The question addressed was at what pressure the Fermi velocity of NbCrN2 (R-3m) would be 5.382 ×10⁵ m/s, with a tolerance of 0.020 ×10⁵ m/s. It was answered by a series of PBEsol calculations in VASP 6.6.1. No settings other than 0, 5, 10, 15 and 20 GPa could be used for the runs.

A first calculation was carried out at 0 GPa and gave 4.908 ×10⁵ m/s. Because the opening run sat at an extreme of the range and its result fell short of the target, the search continued from the one side left open. Setting 5 GPa was tried next and yielded 5.056 ×10⁵ m/s.

Drawing a straight line through the two most recent results gave an estimate of about 16.0 GPa. At 15 GPa, the nearest setting available, the value was 5.295 ×10⁵ m/s. From a linear estimate based on the last two runs, the target was expected at about 18.6 GPa. The next run, at 20 GPa, gave 5.389 ×10⁵ m/s. The value was within the tolerance, so the search concluded after four runs.